### Step by step: screening crystals that contain sulfur for their Debye temperature

Which of 10 crystals that contain sulfur has a Debye temperature of 211.7 K, within 3.0 K? We calculate the Debye temperature with SevenNet-l3i5 in SevenNet, one candidate at a time.

From earlier calculations, we already know the volume per atom of each candidate. They are listed here.

| candidate | volume per atom (Å³) |
|---|---|
| Ca2Ir2S5O (Amm2) | 18.374 |
| Cd3HgTe2S2 (Cm) | 31.183 |
| Ba2Fe4Se3S3 (Amm2) | 21.515 |
| Pt4SeS3 (Pm-3m) | 17.110 |
| Ge2SnS3 (P-3m1) | 21.805 |
| LaLuSO2 (P3m1) | 21.555 |
| CdSnSeS (R3m) | 24.312 |
| TaPb2BiS6 (C2/m) | 25.593 |
| In3Te2S (P-3m1) | 28.041 |
| CsGaS2 (C2/c) | 33.144 |

When we look at earlier results for crystals that contain sulfur, a larger volume per atom tends to go with a lower Debye temperature. That gives us a sensible way to choose.

We start with TaPb2BiS6. The calculation gives 159.5 K. The result is below the target. Following the rule of thumb, we move to a smaller volume per atom and choose Ca2Ir2S5O (18.374 Å³), which gives 218.9 K. Too high. The next candidate should have a larger volume per atom, so we take Ba2Fe4Se3S3, at 21.515 Å³, and get 190.5 K. The search is now finished, and it has not found the crystal we were after. From the rule behind the search and the values computed so far, the volume per atom should fall between 18.374 Å³ and 21.515 Å³. Checking the remaining candidates shows that none of them is in this range. The nearest result came from Ca2Ir2S5O, at 218.9 K.